Among 17 crystals that contain indium, one with a band gap of 2.41 eV, to within 0.09 eV, is sought. Each candidate is calculated in turn with PBE+D3 in GPAW 26.7.0. Geometries were taken from a prior relaxation with PBEsol.

The mean atomic mass is already known for each candidate:

```
candidate	structure	mean atomic mass (u)
AlInAsP	I2_12_12_1	62
Al2Ga2In4SbAs7	Amm2	81
AlGaIn6P8	Pm	65
LiInS2	Pna2_1	46
In2SiGeO7	Cm	40
AlGaIn2Se6	P-6m2	80
Ga2In2Te3Se	Pmm2	104
Ga2InSb2As	I-4m2	95
GaInSbN	P3m1	80
AlGaInP3	Cm	51
AlGaIn2As2P2	C2	67
InAgO2	R-3m	64
Ga5In2Sb5P2	Cm	89
In3AsP2	Cmc2_1	80
InAu3Bi	P2/m	183
In2Se2S	P1	84
AlGaIn2As3P	Cm	73
```

Among crystals that contain indium, a higher mean atomic mass has mostly gone with a smaller band gap in earlier results. The search uses this to pick the next candidate.

1. First, AlGaIn2As3P is calculated: 0.55 eV.
2. With the value too low, the next candidate is In2SiGeO7, with a lower mean atomic mass (40 u). It yields 2.57 eV.
3. The last two results, joined by a straight line, point to a mean atomic mass of about 43 u. LiInS2, at 46 u, is the closest left and gives 2.37 eV.

This is the crystal that was looked for, and the search ends.